## Setting the volume per atom of ScGe (Cmcm) by variation of biaxial strain in the (100) plane

Task: find the biaxial strain in the (100) plane at which ScGe (Cmcm) has a volume per atom of 19.497 Å³ (tolerance 0.030 Å³). Calculations are run with MACE-MPA-0 in MACE. No settings other than -1, -0.5, 0, +0.5 and +1 % can be run.

The search begins at 0 %, which gives 19.235 Å³.
Because stretching a crystal usually gives it more volume, and the value obtained so far is too low, the search was moved to +0.5 %. This run gave 19.367 Å³.
By a straight line through the two latest results, the target lies at about +0.99 %. The run at +1 %, nearest to it, gives 19.500 Å³.
The result lies within the tolerance of the target, so the search was ended after three runs.